Tuning the biaxial strain in the (0001) plane to reach a chosen minimum direct gap for HfS2 (CdI2 type)

For HfS2 (CdI2 type), the question was which biaxial strain in the (0001) plane would bring the minimum direct gap to 1.779 eV, within 0.003 eV. Runs with PBE+D3(BJ) in GPAW were made to settle it. Runs could be carried out only at 0, +0.8, +1.6 and +2.4 %, so the search was restricted to these settings.

The search started with a run at 0 %, which gave 1.785 eV. With the first run at the end of the available range and its result too high, every remaining candidate lay on one side. We took +0.8 % next and obtained 1.778 eV. The value was within the tolerance of the target, which ended the search. Between the runs, interpolation gave about +0.686 % as the setting for exactly 1.779 eV.